Among 12 crystals that contain aluminium, one with a maximum zone-centre phonon frequency without LO shift of 377.2 cm⁻¹, within 20.0 cm⁻¹, is sought. Candidates are calculated one at a time with r2SCAN in the unnamed plane-wave code.

Earlier calculations give the volume per atom of each candidate:

```
candidate    structure  volume per atom (Å³)
AlGaW2S8            Cm                  19.2
Sc2AlN3          P-3m1                  10.3
AlGa2In2As5        R3m                  25.0
ScAlCu2O4        P-3m1                  11.3
Al11InO17     P6_3/mmc                  10.7
AlInSbN            R3m                  21.6
TiAl2Rh           P3m1                  15.3
Al3Ga2AsP4         R3m                  20.9
LuYAl2O6          Imm2                  10.0
Al4SbAs2P         P3m1                  23.8
AlCo2Mo         P4/mmm                  11.9
MnAlRu2        Heusler                  13.1
```

The choice is guided by earlier results for crystals that contain aluminium: where the volume per atom is larger, values of maximum zone-centre phonon frequency without LO shift are mostly lower.

First comes LuYAl2O6, which gives 776.3 cm⁻¹. This is more than the target, which points toward a larger volume per atom. AlGaW2S8, with 19.2 Å³, gives 458.6 cm⁻¹. Linear estimate from the last two results: a volume per atom of about 21.6 Å³. Next is AlInSbN, nearest at 21.6 Å³, giving 681.6 cm⁻¹. Against the rule of thumb, AlInSbN moved the result away from the target. The volume per atom alone does not decide, and the search continues. Since the value exceeded the target, AlGa2In2As5 was chosen for its larger volume per atom of 25.0 Å³. The result was 364.8 cm⁻¹. That meets the target of 377.2 cm⁻¹, and the search stops after four runs.